### The formation energy of crystals that contain bismuth and the search for a target value

This search looked for a crystal among 13 crystals that contain bismuth with a formation energy of -1.203 eV/atom, within 0.060 eV/atom. The formation energy was computed one candidate at a time, with PBE in Quantum ESPRESSO.

The mean atomic mass of each candidate was already known and is listed in the following table.

| candidate | structure | mean atomic mass (u) |
|---|---|---|
| VBi2PO8 | I-4 | 52.32 |
| AlBiO4 | P3_221 | 49.99 |
| BiAsO4 | I4_1/a | 57.98 |
| CaZrBi2 | R-3m | 137.32 |
| IrBiO3 | P4mm | 89.84 |
| In2Ni2Bi | P3m1 | 111.20 |
| Bi2SeC | Cm | 127.24 |
| AgBiP2Se6 | P2_1 | 85.26 |
| Ba2ZnBiSb | Ima2 | 134.16 |
| Bi7As3 | Cm | 168.76 |
| RbLaBi | I4/mmm | 144.45 |
| ScPb2BiO6 | Amm2 | 76.43 |
| BiAsO4 | Cmcm | 57.98 |

For crystals that contain bismuth, earlier results had shown that a higher mean atomic mass mostly went with a higher formation energy. The next candidate was chosen with this in mind. The first candidate was VBi2PO8, with a calculated formation energy of -1.914 eV/atom. This was too low, so a crystal with a higher mean atomic mass was chosen next: AgBiP2Se6, whose mean atomic mass was 85.26 u. It gave -0.167 eV/atom. Because the result was too high, the search turned to a lower mean atomic mass. BiAsO4 (I4_1/a), with a mean atomic mass of 57.98 u, gave -1.231 eV/atom. Since this was close enough to -1.203 eV/atom, this crystal was the one looked for and the search ended after three runs.